**Finding a crystal with a chosen work function among films that contain cadmium**

The task is to find a crystal with a work function of 4.535 eV among 9 films that contain cadmium. A result within 0.080 eV counts. We run PBEsol in SIESTA, one candidate at a time. The table below lists the mean nearest-neighbour distance for each candidate. These values come from earlier calculations.

```
candidate        crystal structure                     film  mean nearest-neighbour distance (Å)
CaCd3(111)                       –  13 Å, Ca at the surface                                3.127
SrCdSi3(100)                  I4mm                    7.0 Å                                2.652
MgCd2O3(10-10)               P-3m1                    8.4 Å                                2.131
Ca3Cd15Bi2(111)                  –  13 Å, Bi at the surface                                3.085
Ca3La2Cd15(111)                  –  13 Å, La at the surface                                3.108
Cd3Sn2(111)                      –  13 Å, Sn at the surface                                3.069
CdO(110)                 rock salt                    5.1 Å                                2.300
La2CdRh2(100)               P4/mbm                    7.6 Å                                2.702
InCd3(010)                    Immm                   11.1 Å                                2.947
```

For films that contain cadmium, past results show a trend. When the mean nearest-neighbour distance is larger, the work function is mostly smaller. We let this guide the search.

Candidate one is CaCd3(111), with a result of 2.955 eV.

With the result below the target, the search moved to SrCdSi3(100), whose mean nearest-neighbour distance is smaller at 2.652 Å, and obtained 3.464 eV.

Since the value is too low, a crystal with a smaller mean nearest-neighbour distance is chosen next. This is CdO(110), with 2.300 Å, and it gives 4.573 eV.

That is our crystal. In total we made three runs.